## Tuning the volume per atom of SrO (rock salt) by biaxial strain in the (111) plane

At what biaxial strain in the (111) plane does the volume per atom of SrO (rock salt) come to 16.91 Å³, within 0.02 Å³? Calculations with PBEsol in Quantum ESPRESSO will settle this. The calculations are limited to a fixed set of settings, namely -1, -0.5, 0, +0.5 and +1 %, and no values in between are available.

The first run, at 0 %, gives 16.81 Å³.

The value so far is too low. Since stretching a crystal usually gives it more volume, the next setting should lie on the side this indicates, and so we take +1 %, which gives 17.02 Å³.

A straight line through the last two runs reaches the target at about +0.48 %. The nearest available setting is +0.5 %, and it gives 16.92 Å³.

The result is close enough to the target of 16.91 Å³, and no further runs are needed.